## Choosing the biaxial strain in the (001) plane for a target volume per atom in Pt3IrSi2Ge2 (Pm)

The task is to find the biaxial strain in the (001) plane at which the volume per atom of Pt3IrSi2Ge2 (Pm) reaches 16.387 Å³, within 0.020 Å³. We answer this with rev-vdW-DF2 calculations in CP2K 2026.2. The settings we are able to run are 0, +1, +2 and +3 %, and no others.

The first setting is 0 %, which gives 15.910 Å³. It helps to remember that stretching a crystal usually gives it more volume. Our value is too low, so +2 % is the next setting on the right side, and it gives 16.229 Å³. The linear estimate from the last two runs is about +3.0 %. At +3 %, the nearest available setting, we get 16.388 Å³. This value is close enough to the target, and we stop after three runs.